The question is which of 16 films that contain magnesium has an ionisation energy of 6.19 eV, within 0.10 eV. Candidates were calculated one after another with SCAN using VASP 6.6.1. Relaxation of the crystal structures had been carried out with PBE before these calculations.

The candidates are listed below together with their band gap, as determined in earlier calculations.

| candidate | crystal structure | film | band gap (eV) |
|---|---|---|---|
| Mg2SeS(11-20) | P3m1 | 10.3 Å | 3.5 |
| Mg3Bi2(11-20) | P-3m1 | 4.7 Å | 1.1 |
| Mg2ZnO3(001) | Immm | 18.1 Å | 1.9 |
| MgO(001) | rock salt | 17.0 Å | 4.2 |
| MgCdSe2(11-20) | P3m1 | 8.6 Å | 2.4 |
| Mg4TeSe3(11-20) | R3m | 6.5 Å | 2.8 |
| CaMgH4(100) | P2_1/m | 11.5 Å | 3.0 |
| MgAlGaO4(11-20) | R3m | 7.9 Å | 2.8 |
| MgZnSeS(11-20) | P3m1 | 4.1 Å | 3.5 |
| Mg2ZnCdO4(11-20) | P3m1 | 8.4 Å | 1.8 |
| MgAl2N2(11-20) | R-3m | 9.1 Å | 1.0 |
| MgGeP2(110) | I-42d | 8.2 Å | 1.2 |
| Mg6Te2SeS3(10-10) | P31m | 19.2 Å | 2.9 |
| MgCdSeS(11-20) | P3m1 | 8.4 Å | 2.5 |
| Mg2Si(110) | – | 11 Å, Mg at the surface | 0.5 |
| MgMnS2(010) | Cm | 7.3 Å | 1.5 |

The selection was guided by earlier results for films that contain magnesium, in which a larger band gap is mostly accompanied by a higher ionisation energy.

First, Mg3Bi2(11-20) was calculated, yielding an ionisation energy of 4.70 eV. Too low a result led to the choice of a crystal with a larger band gap, namely CaMgH4(100) (3.0 eV), which yielded 6.13 eV. The result matches the target of 6.19 eV, and the search among the crystals was ended.